Calculations with PET-MAD-S 1.6 in UPET 0.3.1 were used to find the biaxial strain in the (111) plane at which the strain normal to the plane of BaSrHf2O6 (Fm-3m) is 0.768 %, within 0.070 %. There are no runs outside -1, -0.5, +0.5 and +1 %, so intermediate settings cannot be checked.

The initial calculation at −0.5 % gives 0.376 %. The value so far is too low. Since a crystal that is stretched in a plane usually gets thinner across it, the next setting to try is −1 %, which gives 0.762 %. This meets the target within the tolerance. Total: two runs.